Which of the crystals that contain beryllium has the wanted minimum direct gap

Which of 14 crystals that contain beryllium has a minimum direct gap of 5.287 eV, within 0.200 eV? Candidates are calculated one at a time with r2SCAN in the unnamed code. Previous calculations give these volumes per atom for the candidates.

```
candidate	structure	volume per atom (Å³)
Be3CdTe2S2	R3m	21.211
MgBe2As2	P-3m1	15.871
BeSn2Pb3Te6	C2/m	32.062
BeHg2S3	Imm2	21.397
RbBe2BO3F2	R32	12.496
BeCd3S4	I-42m	22.050
Na2Be2O3	P2_1/c	8.911
Be2GeSnAs4	I-4	21.012
Zn4BeTe2Se3	Imm2	23.815
Zn3Be2SeS4	I-4m2	18.013
Be4S3O	P-43m	12.243
Be4SeS3	P-43m	15.088
ZnBeSe2	Pmn2_1	19.818
BeCd2Se3	P3m1	24.808
```

Within crystals that contain beryllium, earlier results mostly pair a larger volume per atom with a smaller minimum direct gap. The selection follows this. The search starts with BeCd2Se3, whose minimum direct gap comes out at 1.402 eV. Too low. Next is Be4S3O, which has a smaller volume per atom (12.243 Å³), giving 2.979 eV. Since this falls short, a candidate with a smaller volume per atom is chosen: Na2Be2O3 (8.911 Å³), which returns 5.170 eV. Found it. This crystal meets the tolerance after three runs.